The aim is to find the biaxial strain in the (0001) plane at which the strain normal to the plane of MgZnTe2 (P3m1) reaches -2.626 %, within 0.300 %. Calculations with CHGNet 0.3.0 in the chgnet package are used to answer this. Calculations are available only at the settings -2.4, -1.2, +1.2 and +2.4 %.

The search begins at +1.2 %, where the result is -1.515 %.
At this stage the value was too high. It is known that a crystal that is stretched in a plane usually gets thinner across it. The search therefore turned to +2.4 %, and the result was -2.780 %.
This is close enough to the target of -2.626 %, and the search stops.